Target: a strain normal to the plane of -0.761 % ± 0.080 % for In2TeS (Fmmm), by adjusting the biaxial strain in the (100) plane. Calculations: r2SCAN, VASP 6.6.1. Settings available for runs: -2, -1, +1 and +2 %. Intermediate values are not covered.

We start at +1 % and obtain -0.405 %. A crystal that is stretched in a plane usually gets thinner across it. With the value so far too high, the search continues at +2 %, which yields -0.784 %.

This matches the target of -0.761 % within tolerance. The search stops after two runs. By interpolation, the setting for exactly -0.761 % is about +1.94 %.